### Finding the biaxial strain in the (001) plane that gives CeCrAsS (P4/nmm) a chosen volume per atom

At which biaxial strain in the (001) plane does the volume per atom of CeCrAsS (P4/nmm) come to 19.216 Å³? The tolerance is 0.020 Å³. To answer this, I ran PBEsol calculations in the unnamed code. Results can be computed for -0.8, 0, +0.8 and +1.6 %, but not for any other setting.

The first run, at 0 %, gives 19.072 Å³. So far the result is too low. Since stretching a crystal usually gives it more volume, the next setting should be +1.6 %. The run with +1.6 % gives 19.355 Å³. Following a straight line through the last two points, the target lies near +0.81 %. The next run is therefore at +0.8 %. It gives 19.217 Å³. The target of 19.216 Å³ is met within the tolerance. The search took three runs.